# Which of the crystals of space group P-6m2 has the wanted density

We look among 14 crystals of space group P-6m2 for one whose density is 13.4 g/cm³, to within 0.4 g/cm³. Each candidate is calculated separately with PET-OMAD-S in UPET.

The mean atomic mass is known for all candidates. Here it is:

| candidate | mean atomic mass (u) |
|---|---|
| ScTi7 | 48 |
| KIn6Ag4 | 105 |
| Hf3TiN4 | 80 |
| Li6GaCu | 22 |
| Li6ZnCu | 21 |
| La2Y2Si3 | 77 |
| LuZn3As2P | 79 |
| Sc2ZrS2N2 | 39 |
| Ba2Ag2SeC | 97 |
| Y7GaN8 | 50 |
| NbRuCN | 55 |
| V6GePb | 73 |
| In2Ag3Au3 | 143 |
| Na6BiP | 47 |

For crystals of space group P-6m2, earlier results point one way: a higher mean atomic mass mostly comes with a higher density. The choice of candidate follows this.

1. We start with La2Y2Si3, which gives 4.2 g/cm³.
2. The value falls short. A higher mean atomic mass should help, so In2Ag3Au3, at 143 u. It gives 13.4 g/cm³.

This is the crystal that was sought, with a value matching 13.4 g/cm³.